**Screening films that contain oxygen for a target value of the minimum direct gap**

Among 8 films that contain oxygen, one is sought whose minimum direct gap equals 1.3 eV within 0.1 eV. The candidates are calculated one after the other with LDA in VASP 6.6.1.

Earlier calculations give the following values of mean nearest-neighbour distance for the candidates.

```
candidate       crystal structure    film  mean nearest-neighbour distance (Å)
SrO(110)                rock salt   3.6 Å                                2.273
Na2SO4(010)                  Fddd   7.1 Å                                1.697
ZrTiO4(100)                 I-4m2   7.7 Å                                1.897
RbLiO(11-20)             P6_3/mmc   5.1 Å                                2.088
Mg3ZnO4(11-20)               P3m1   8.0 Å                                1.909
SiGeO4(100)               P-42_1m   8.5 Å                                1.760
Mg2ZnO3(10-10)              P-3m1   5.1 Å                                1.883
CdO(110)              zinc blende  14.2 Å                                2.137
```

Among films that contain oxygen, the minimum direct gap has in earlier results mostly fallen as the mean nearest-neighbour distance rises, and the search is guided accordingly. The search begins with Na2SO4(010). Its minimum direct gap is calculated to be 4.4 eV. To lower the result, the search moves to a larger mean nearest-neighbour distance: CdO(110), with 2.137 Å, gives 0.3 eV. The last two results suggest, by a linear estimate, a mean nearest-neighbour distance of about 2.030 Å. RbLiO(11-20) is closest among those left, at 2.088 Å. It yields 1.3 eV. This crystal therefore satisfies the condition, and the search ends after three runs.